# Finding the shear strain between [001] and [010] that gives SiGe (Ama2) a chosen band gap

Using rSCAN in GPAW, we search for the shear strain between [001] and [010] at which the band gap of SiGe (Ama2) equals 0.517 eV, give or take 0.010 eV. Since calculations could be done at 0, +1.5, +3 and +4.5 % only, the question must be answered among these values.

Starting at 0 %, we find 0.672 eV. The first run used a setting at the end of the available range, and its result was too high. Only settings on one side therefore remain, and the next to try is +3 %, which gives 0.514 eV. Since this is within the tolerance of the target value, the search is complete after two runs.